The aim of this search is to find the biaxial strain in the (001) plane at which the density of Ge4TeSeS2 (Pm) reaches 4.86 g/cm³, within 0.01 g/cm³. Each run is a rev-vdW-DF2 calculation in VASP. No run can be made at settings other than 0, +1, +2 and +3 %.

A first run is made at 0 %. It gives 4.93 g/cm³. A result that is too high can be corrected with a known relation, namely that stretching a crystal usually lowers its density. Following it, the search continues at +1 %, which gives 4.86 g/cm³. This result is within the tolerance, so the search ends here.